We searched for the pressure that brought the density of TaCoRhRu (Pmmm) to 13.33 g/cm³, within 0.02 g/cm³, using PBE calculations performed with GPAW. The grid of settings comprised 0, 2.5, 5 and 7.5 GPa only.

At 0 GPa, the initial calculation yielded 13.21 g/cm³. The run so far had given a value that was too low. The next setting, 5 GPa, was taken on the side indicated because pressure raises the density. It yielded 13.46 g/cm³. From the last two points, a linear estimate put the target at roughly 2.4 GPa. The closest setting, 2.5 GPa, was used next and gave 13.34 g/cm³. This agreed with the target of 13.33 g/cm³ within the tolerance, and no more runs were needed after three runs.